The question is at which biaxial strain in the (010) plane the density of Zr3Hf3Ti2O16 (C2) comes to 7.070 g/cm³, within 0.008 g/cm³. The runs use SevenNet-l3i5 in SevenNet. Runs are possible only at -1, -0.5, 0, +0.5 and +1 %.

The search starts at 0 %. The result is 7.108 g/cm³. The value so far is too high. Since stretching a crystal usually lowers its density, the next setting is +1 %. It gives 7.027 g/cm³. A linear estimate from the last two runs gives about +0.47 %. The run is made at +0.5 %, the nearest setting. Result: 7.066 g/cm³. This lies within the tolerance. The search is complete after three runs.